In this exercise, the formation energy of 14 crystals that contain cobalt is calculated one at a time with r2SCAN in the unnamed code until one comes within 0.050 eV/atom of -1.165 eV/atom. The mean atomic mass of each candidate is already known and is listed below:

| candidate | structure | mean atomic mass (u) |
|---|---|---|
| TiCo2Mo2Si3 | Cmcm | 55.2 |
| Al3CoNiRu | P4mm | 49.9 |
| Co3Ni3Pd | R3m | 65.6 |
| Co2RuO4 | Imma | 40.4 |
| Co2AgW | P4/mmm | 102.4 |
| AlCo2O4 | spinel | 29.8 |
| TiCo6Mo | P-6m2 | 62.2 |
| Co2PdRuSi8 | Pmm2 | 45.8 |
| TiCoCu | Imma | 56.8 |
| Co2NiRuSi8 | P2/m | 41.9 |
| MgCo2Si | Heusler | 42.6 |
| CoW | P4/mmm | 121.4 |
| TiCoSi | P-62m | 45.0 |
| CoPt | WC type | 127.0 |

For crystals that contain cobalt, the mean atomic mass and the formation energy mostly rise together in earlier results, with a higher mean atomic mass going with a higher formation energy. The choice below follows this.

First, CoW is calculated, giving 0.187 eV/atom. With the value above the target, TiCo2Mo2Si3 is chosen for its lower mean atomic mass of 55.2 u. It yields -0.538 eV/atom. Too high. A lower mean atomic mass is needed, so AlCo2O4 (29.8 u) is next, giving -1.915 eV/atom. A straight line through the last two results puts the target at a mean atomic mass of about 43.6 u. Among the candidates left, MgCo2Si comes nearest (42.6 u), and it gives -0.207 eV/atom. From a linear estimate based on the last two results, the target lies near a mean atomic mass of 35.4 u. We take Co2RuO4 (40.4 u) and get -1.173 eV/atom. That is within the tolerance, so this crystal is the answer, found after five runs.